**Which strain along [001] under uniaxial stress gives Al2InBN4 (P-42m) the wanted elastic constant C12**

At which strain along [001] under uniaxial stress does Al2InBN4 (P-42m) have an elastic constant C12 of 163.14 GPa, within 0.70 GPa? The calculations below, done with PBEsol in Quantum ESPRESSO 7.5, answer this. Settings other than -2, -1, 0, +1 and +2 % cannot be run.

I started at -2 %, which gives 155.56 GPa.

With the first run at the limit of the range giving a value that was too low, every remaining setting lies on one side of it. Next in line was 0 %, which gave 162.78 GPa. This lies within the tolerance of the target, which ends the search.